At what biaxial strain in the (010) plane does the band gap of CdSn5S6 (Pm) come to 0.575 eV, within a tolerance of 0.005 eV? Calculations with LDA in GPAW are used to find out. The geometries are taken from an earlier relaxation carried out with r2SCAN+rVV10. Calculations for this entry are available only at -1.5, -0.75, 0, +0.75 and +1.5 %.

A first calculation at 0 % returns 0.509 eV. The value lies below the target. With only one point it is unclear in which direction to move, so the next run is at -0.75 %. It gives 0.540 eV.

A linear estimate from the last two results puts the target near -1.60 %, so the next run is at -1.5 %, the closest setting available, and gives 0.578 eV. The result lies within the allowed deviation from the target, so the search ends after three runs.